I looked for the share of Te replaced by Se at which the formation energy of Cd5HgTe3S3 (Pm) reaches -0.4033 eV/atom, within 0.0070 eV/atom, by calculating it with revPBE+D3(BJ) in SIESTA. Only 0, 33.3, 66.7 and 100 % can be used as settings.

Starting at 33.3 %, I obtain -0.4452 eV/atom.

The result falls short of the target, but from one run I cannot tell whether to increase or decrease the setting. A second run at 100 % gives -0.5398 eV/atom.

A linear estimate from the last two points gives about 4 %, so I chose the nearest available setting, 0 %. This yields -0.4005 eV/atom.

That is close enough to the target of -0.4033 eV/atom, and no further runs were needed.